For CoMo (R-3m), the in-plane stress depends on the biaxial strain in the (0001) plane. Runs with EAM in LAMMPS find the biaxial strain in the (0001) plane that gives 3.00 GPa, within 0.40 GPa. The choice of setting is limited to -1.5, -0.75, +0.75 and +1.5 %.

The search starts at +0.75 %. The result is 1.67 GPa. Result so far: too low. From physics, more stretching needs more tensile stress. The search therefore continues with +1.5 %, which gives 3.16 GPa. This is close enough. The search stops. Interpolating between runs, the setting for exactly 3.00 GPa is about +1.419 %.